What we set out to find was the biaxial strain in the (0001) plane that brought the mean nearest-neighbour distance of AlSb (wurtzite) to 2.709 Å within 0.001 Å, using PBE calculations in VASP. Only the settings -2.4, -1.2, 0, +1.2 and +2.4 % are admissible for the calculations.

We started at 0 % and got 2.696 Å. Since stretching a crystal usually moves its atoms apart, and our value was too low, we went to +1.2 % next. It came out at 2.710 Å. That was within the tolerance, so we stopped there. Between the runs, an interpolation put exactly 2.709 Å at roughly +1.11 %.